At which biaxial strain in the (001) plane does the strain normal to the plane of Mg2ZnCdO4 (Pm) reach 2.273 %, within 0.200 %? We answer this with PBEsol calculations in VASP. Runs can be performed at -2, -1, +1 and +2 %, but not at any intermediate setting.

The first calculation, at +2 %, yields -2.184 %. So far the value is too low. We know that a crystal that is stretched in a plane usually gets thinner across it, so the search continues with +1 % and obtains -1.097 %. By a linear estimate the target lies near -2.1 %. The nearest setting we can use is -2 %, which gives 2.239 %. This matches the target of 2.273 % within the tolerance, so the search ends.